**TaNbVN3 (Pm): strain normal to the plane as a function of biaxial strain in the (100) plane**

This entry seeks the biaxial strain in the (100) plane at which TaNbVN3 (Pm) has a strain normal to the plane of 0.67 %. A deviation of 0.10 % is accepted. The runs use r2SCAN in VASP. Runs are available only at the following settings: -2.4, -1.2, +1.2 and +2.4 %.

The first run, at −2.4 %, gives 1.37 %. The value so far is too high. It is known that a crystal that is stretched in a plane usually gets thinner across it. The next setting is chosen on the side this points to. That setting is −1.2 %. It gives 0.68 %. The tolerance is met. The search is complete after two runs.